**Density of H5C9SClO (P-1) as a function of pressure**

We look for the pressure that gives H5C9SClO (P-1) a density of 1.795 g/cm³, to within 0.010 g/cm³. Each run is an r2SCAN+D4 calculation in the unnamed plane-wave code. Each run must use one of the listed settings. These are 0, 0.5, 1 and 2 GPa.

The search begins at 1 GPa, with a result of 1.851 g/cm³.
We know that pressure raises the density. The current value is too high. This points to 0 GPa as the next setting. The result is 1.733 g/cm³.
The linear estimate from the last two runs is 0.53 GPa. Nearest to that is 0.5 GPa, which gives 1.798 g/cm³.
That is close enough to 1.795 g/cm³. The search stops after three runs.

Here are the runs, in the order in which they were carried out.

| pressure (GPa) | density (g/cm³) |
|---|---|
| 1 | 1.851 |
| 0 | 1.733 |
| 0.5 | 1.798 |